Among 14 crystals that contain cobalt, we seek one with a maximum zone-centre phonon frequency without LO shift of 435.2 cm⁻¹ (within 8.0 cm⁻¹). Candidates are calculated singly, with SevenNet-l3i5 in SevenNet, until one meets this. For each candidate we already know the mean atomic mass, as listed below.

\begin{tabular}{lr}
\hline
candidate & mean atomic mass (u) \\
\hline
Li11Co2 (I-43m) & 14.94 \\
CoNi4Si10 (I4/mmm) & 38.30 \\
MnCoMo2Ge2 (P3m1) & 75.17 \\
CrCoF4 (Cmmm) & 31.15 \\
Al4CoNiRu2 (I4/mmm) & 53.46 \\
CoIrRu2 (I4/mmm) & 113.32 \\
Co8Sb3As (P4mm) & 75.97 \\
TiCo6SiGe5 (P-6m2) & 60.98 \\
FeCo2Pt (Cm) & 92.20 \\
TiNbCo4 (F-43m) & 62.75 \\
CoCu3Pt3 (Imm2) & 119.26 \\
Co2Ir2Si3Ge (Pm) & 82.40 \\
AlCo3C (Pm-3m) & 43.16 \\
Al4CoNi2Ir (Pmmm) & 59.56 \\
\hline
\end{tabular}

Among crystals that contain cobalt, a higher mean atomic mass has mostly gone together with a lower maximum zone-centre phonon frequency without LO shift in earlier results, and this is used to choose among the candidates.

We start with Co2Ir2Si3Ge. Its maximum zone-centre phonon frequency without LO shift is 400.3 cm⁻¹.

Since the value falls short of the target, the next candidate should have a lower mean atomic mass. This is MnCoMo2Ge2, at 75.17 u, which yields 237.0 cm⁻¹.

The result for MnCoMo2Ge2 moved away from the target, against the rule of thumb, so mean atomic mass is not all that counts. The search goes on. Since the value falls short of the target, the next candidate should have a lower mean atomic mass. This is Li11Co2, at 14.94 u, which yields 441.0 cm⁻¹.

This is the crystal that was sought, so the search stops after three runs.